**Finding the pressure at which Ge4Te3Se (Pm) reaches a target lattice parameter a**

Question: at which pressure does the lattice parameter a of Ge4Te3Se (Pm) reach 4.171 Å, within 0.020 Å? Calculations with HSE06 in VASP 6.6.1 answer it. Runs are possible only at 0, 2, 4 and 6 GPa.

At 0 GPa, the first result is 4.333 Å. Because pressure usually shortens the lattice parameters, a value that is too high calls for a step toward 4 GPa. That run yields 4.142 Å.

The results at 0 GPa and 4 GPa bracket the target, so 2 GPa, between them, comes next and gives 4.218 Å. The search ends without a match. The target of 4.171 Å lies between the results for 2 GPa and 4 GPa, two neighbouring settings, yet both miss by more than the tolerance. 4 GPa comes closest and gives 4.142 Å. Linear interpolation puts the target at about 3.2 GPa.